The ionisation energy of films that contain phosphorus compared with a target value

Which of 15 films that contain phosphorus has an ionisation energy of 5.75 eV, within 0.09 eV? The ionisation energy is calculated with PBEsol in GPAW 26.7.0, one candidate at a time.

Previous calculations provide the band gap of each candidate. They are listed in the table below.

```
candidate           crystal structure                    film  band gap (eV)
Lu2BiP(11-20)                    R-3m                   4.0 Å            0.7
Zn2PI(11-20)                     P3m1                   6.1 Å            2.1
In3Sb2P(010)                     Imm2                  20.1 Å            0.2
AlIn4As2P3(010)                    Cm                   8.3 Å            1.2
BPS4(100)                         I-4                  10.6 Å            2.2
B4PN3(010)                         Cm                   5.4 Å            2.5
GaInAsP(11-20)                      –  8 Å, As at the surface            1.5
GaInSbP(11-20)                    R3m                   4.2 Å            1.6
Al4SbAs2P(010)                     Cm                   8.1 Å            1.0
Sr2PH(11-20)                     P3m1                   8.8 Å            1.3
Na3P(0001)                   P6_3/mmc                   8.8 Å            0.5
Ga2In2AsP2N(11-20)                  –   8 Å, N at the surface            1.0
Al6SbAs2P3(100)                    C2                  12.0 Å            0.8
Al4As3P(010)                       Cm                   6.0 Å            1.0
GaP(110)                  zinc blende                   7.8 Å            1.2
```

Within films that contain phosphorus, the ionisation energy has mostly been higher where the band gap is larger, according to earlier results. This rule, limited to films that contain phosphorus, steers the choice of candidates.

1. For GaInAsP(11-20), the first candidate, the calculated ionisation energy is 5.18 eV.
2. That is too low, so the next candidate has a larger band gap: Zn2PI(11-20), with 2.1 eV. It gives 5.59 eV.
3. A linear estimate from the last two results places the target near a band gap of 2.3 eV. The closest remaining candidate is BPS4(100), at 2.2 eV. It gives 5.58 eV.
4. With BPS4(100) the value moved away from the target. The band gap is a useful guide but not a complete one, so we continue. Since the result lies below the target, we turn to a crystal with a larger band gap. This is B4PN3(010), at 2.5 eV, and it gives 5.71 eV.

This crystal is the one that was looked for, so the search ends here.